The strain along [11-20] under uniaxial stress is adjusted until the density of RuMo (WC type) lies within 0.01 g/cm³ of 11.28 g/cm³. Each run uses PBEsol as implemented in CP2K. Runs could be carried out at -2, -1, 0, +1 and +2 % and at no other setting.

At 0 %, the result is 11.31 g/cm³. The last result was too high. The correction follows from the fact that stretching a crystal usually lowers its density. The next run was made at +1 %. This gave 11.28 g/cm³. With 11.28 g/cm³ at +1 %, the target is reached. This took two runs.